The question here is at which biaxial strain in the (0001) plane the minimum direct gap of KLiTa2O6 (R3) reaches 2.96 eV, within 0.02 eV. Calculations with PBEsol in VASP 6.6.1 are used to answer it. Calculations are available only at the following settings: -1.5, -0.75, 0, +0.75 and +1.5 %.

Starting at 0 %, the result is 2.83 eV. The value is below the target, but a single run does not show the direction, so we try −1.5 % next and obtain 2.95 eV. This is close enough to 2.96 eV to end the search, which took two runs in total.